Biaxial strain in the (001) plane needed for a given minimum direct gap of SrTiO3 (I4/mcm)

The question is at which biaxial strain in the (001) plane the minimum direct gap of SrTiO3 (I4/mcm) reaches 2.063 eV, within 0.010 eV. Calculations with PBE in ABINIT 10.8.3 answer it. The structures used here come from an earlier relaxation with PBEsol. Runs are available only at -1.5, -0.75, 0, +0.75 and +1.5 %.

The search starts at 0 %. The result is 1.999 eV. This is too low. One run does not show which way to go, so a second run is made at +0.75 %. It gives 1.932 eV. A straight line through the last two results meets the target near -0.72 %. The run at -0.75 % gives 2.063 eV. This meets the target. At -0.75 %, the value is 2.063 eV.